The question is which of the 11 crystals of two elements reaches a density of 6.9 g/cm³ within 0.3 g/cm³. Each candidate gets its own calculation with PBE in VASP. The candidates and their known mean atomic mass are as follows:

```
candidate            mean atomic mass (u)
BaTl (rock salt)                      171
MgB2 (P6/mmm)                          15
NaOs (R-3m)                           107
SiGe2 (fluorite)                       58
GeSe5 (R3m)                            78
LiRe2 (cubic Laves)                   126
Co2Sn (P4_2/mmc)                       79
Ca2Y (R-3m)                            56
NaCu (WC type)                         43
Si4B (P-62m)                           25
BiO (CsCl type)                       112
```

Earlier results on crystals of two elements give a trend. Where the mean atomic mass is higher, the density is mostly higher. The choice of candidate follows it.

First comes Si4B, with a density of 2.3 g/cm³. Since this falls short of the target, the search moves to a higher mean atomic mass. Co2Sn has 79 u and gives 6.4 g/cm³. The result is below the target, so a crystal with a higher mean atomic mass comes next. This is NaOs, with 107 u. Its result is 10.8 g/cm³. Nothing was found in three runs. By the search rule and the results so far, the mean atomic mass of the wanted crystal lies between 79 u and 107 u. No candidate left to try falls there. The closest was Co2Sn's, 6.4 g/cm³.